# Finding the biaxial strain in the (100) plane that gives BaTiO3 (Amm2) a chosen mean nearest-neighbour distance

In this part I wanted to find out at which biaxial strain in the (100) plane the mean nearest-neighbour distance of BaTiO3 (Amm2) reaches 2.087 Å, within 0.002 Å. To answer this I ran calculations with r2SCAN in VASP 6.6.1. My calculations are limited to the settings -2.4, -1.2, 0, +1.2 and +2.4 %.

The first calculation was at 0 %, and the result was 2.077 Å.

The first result was too low. To see which direction would bring it up, I also calculated at -1.2 % and got 2.087 Å. Since this lies within the tolerance, I took it as the final result and stopped.